We sought the biaxial strain in the (10-10) plane at which the volume per atom of CsRbSnF6 (P3m1) reaches 17.8 Å³, within 0.1 Å³, using PET-MAD-S 1.6 calculations in UPET. Runs are available at -1, 0, +1 and +2 % and at no other settings.

We began at 0 %, which yields 18.1 Å³. The current value is too high. As stretching a crystal usually gives it more volume, the appropriate next setting is -1 %, and this yields 17.8 Å³. As this falls within the tolerance, the search stops, having taken two runs in total.